## A target formation energy among crystals of space group Pmmm

Among 14 crystals of space group Pmmm, one with a formation energy of -0.508 eV/atom is sought, within 0.070 eV/atom. The candidates are calculated one by one with PBE in Quantum ESPRESSO.

Previously calculated values of the mean nearest-neighbour distance are shown below. Each row is one candidate.

| candidate | mean nearest-neighbour distance (Å) |
|---|---|
| TaCoIrRu | 2.692 |
| CoNiPtRu | 2.599 |
| AlCuAgPt | 2.666 |
| TaZnB4 | 1.990 |
| HfAlB4 | 1.983 |
| RhIr | 2.718 |
| Ba2LaNi3O7 | 2.117 |
| Mn2ZnAl4Ni | 2.592 |
| TiNbSi2 | 2.603 |
| TiTa5C6 | 2.218 |
| TiSi2SnO8 | 1.860 |
| TaCoRuMo | 2.693 |
| Na3InO2 | 2.287 |
| Ti3VSi4 | 2.574 |

For crystals of space group Pmmm, earlier data link mean nearest-neighbour distance and formation energy. A larger mean nearest-neighbour distance mostly comes with a higher formation energy. The search follows this link.

1. Candidate one is RhIr. Its calculated formation energy is -0.012 eV/atom.
2. The result is above the target. The next candidate should have a smaller mean nearest-neighbour distance. That is Ti3VSi4, at 2.574 Å, which gives -0.466 eV/atom.

This matches the target of -0.508 eV/atom within the tolerance. The search ends with this crystal.